At what biaxial strain in the (0001) plane would the density of IrRu (WC type) reach 18.6 g/cm³, within 0.1 g/cm³? Calculations with PBEsol in Quantum ESPRESSO 7.5 were used to find out. Only a fixed set of settings was available for the simulations: -3, -2, -1 and 0 %.

The initial run was made at 0 % and gave 17.8 g/cm³. With the current value too low, the search drew on a basic fact: stretching a crystal usually lowers its density. Following it, the next run was made at -2 % and gave 18.3 g/cm³.

Fitting a straight line to the last two runs gave an estimate of about -3.2 %. The closest available setting was -3 %, and it yielded 18.6 g/cm³. That settled it. The result lay within the tolerance, and three runs had been enough.